## Finding a crystal with a wanted band gap among crystals of space group P-4m2 that contain oxygen

Sought: a crystal among 11 crystals of space group P-4m2 that contain oxygen with a band gap of 3.333 eV, to within 0.200 eV. Calculations use HSE06 in the unnamed plane-wave code, one candidate after another. The structures used here had earlier been relaxed with r2SCAN.

Already available for each candidate is its mean atomic mass, as follows.

\begin{tabular}{lr}
\hline
candidate & mean atomic mass (u) \\
\hline
TiSi3O8 & 22 \\
MgZnO2 & 30 \\
TiGe3O8 & 33 \\
ScNbO4 & 34 \\
CaZnO2 & 34 \\
ZnCdO2 & 52 \\
Ti3GeO8 & 29 \\
LaNbO4 & 49 \\
LuNbO4 & 55 \\
YNbO4 & 41 \\
In2O3 & 56 \\
\hline
\end{tabular}

Within crystals of space group P-4m2 that contain oxygen, mean atomic mass and band gap mostly move in opposite directions in earlier results, with a higher mean atomic mass giving a smaller band gap. This guides which candidate comes next. Calculated first, Ti3GeO8 gives a band gap of 5.189 eV. That lies above the target. Choosing a higher mean atomic mass leads to YNbO4, at 41 u, which gives 3.146 eV. Its result matches the target of 3.333 eV within the tolerance, and the search stops after two runs.